PET-OMat-S calculations in UPET 0.3.1 are used to identify, among 14 crystals that contain yttrium, a crystal whose Debye temperature equals 244.69 K within 20.00 K. One candidate is calculated at a time.

Below, the candidates are given with the mean nearest-neighbour distance known from earlier calculations.

```
candidate            mean nearest-neighbour distance (Å)
Y2Se3 (Immm)                                       2.858
Y4InN5 (Immm)                                      2.420
LaY2 (P-6m2)                                       3.595
Y2ScAlN4 (R-3m)                                    2.277
YScInN3 (Cm)                                       2.301
Y2MgAu2Sn (P3m1)                                   2.867
YTa3Mn3Ge6 (P6mm)                                  2.605
Y3Sc3FeP2 (Amm2)                                   2.764
Y3Au3Se5S (R3)                                     2.668
Y2Ga8Cu (P4/mmm)                                   2.789
YRu3Sn2 (P6/mmm)                                   2.776
Y2AlInN4 (P-4m2)                                   2.136
Na3YMgSe4 (P-43m)                                  2.760
YSc8AlGa2N12 (C2/m)                                2.195
```

In previous results for crystals that contain yttrium, the mean nearest-neighbour distance and the Debye temperature tend to move in opposite directions, so a larger mean nearest-neighbour distance is taken to indicate a lower Debye temperature when candidates are selected. YTa3Mn3Ge6 is calculated first and gives 375.82 K. As the result is too high, Y2Se3 is calculated next, its mean nearest-neighbour distance of 2.858 Å being larger. It yields 232.62 K. This crystal is therefore the one sought, and the search was ended after two runs.